Among 9 crystals with the fluorite structure, we look for a formation energy of 0.52 eV/atom. A deviation of up to 0.09 eV/atom is accepted. Candidates are calculated one by one with SCAN, using VASP 6.6.1. Here is the volume per atom for each candidate, taken from earlier calculations.

| candidate | volume per atom (Å³) |
|---|---|
| CoGe2 | 14.5 |
| CoSi2 | 12.4 |
| HfO2 | 10.5 |
| MoSi2 | 16.3 |
| HfSi2 | 19.9 |
| SiO2 | 7.7 |
| CoCu2 | 13.8 |
| RuSi2 | 14.8 |
| NiSi2 | 13.0 |

Earlier results for crystals with the fluorite structure give a useful rule. A larger volume per atom mostly comes with a higher formation energy. So the volume per atom guides the choice.

First candidate: CoGe2. Result: −0.15 eV/atom. Below the target. Next candidate: MoSi2, with a larger volume per atom of 16.3 Å³. Result: 0.46 eV/atom. The result is within the tolerance of the target. We have found the crystal.